Finding the pressure at which Li2LaIn (Heusler) reaches a target minimum optical phonon frequency

At which pressure does Li2LaIn (Heusler) attain a minimum optical phonon frequency of 96.2 cm⁻¹ within 0.4 cm⁻¹? I address this question with PBEsol in VASP. Only the settings 0, 0.5, 1 and 2 GPa could be computed, so the answer has to be chosen from among them.

My first run, at 0 GPa, gives 93.7 cm⁻¹. I began at an extreme of the setting range and obtained a value below the target. That left settings on one side only, and I continued with 1 GPa, which yielded 98.1 cm⁻¹. Following a straight line through the last two runs, the target should lie near 0.57 GPa. The nearest available setting, 0.5 GPa, gives 96.0 cm⁻¹. This matches the target of 96.2 cm⁻¹ within the tolerance, so I stopped the search after three runs.